Determination of the biaxial strain in the (010) plane that gives Ta3NbS8 (Pmm2) a specified in-plane stress

To establish the biaxial strain in the (010) plane that gives Ta3NbS8 (Pmm2) an in-plane stress of −2.93 GPa, within 0.30 GPa, a series of PBE+D3(BJ) calculations is run in GPAW. Calculations are available only at -1, -0.5, +0.5 and +1 %.

Starting at −0.5 %, the calculation gives −1.39 GPa.

So far the result is too high. It is known that more stretching needs more tensile stress. The search therefore moves to −1 %, and the result there is −2.77 GPa. This satisfies the tolerance. The search therefore ends, having required two runs in total.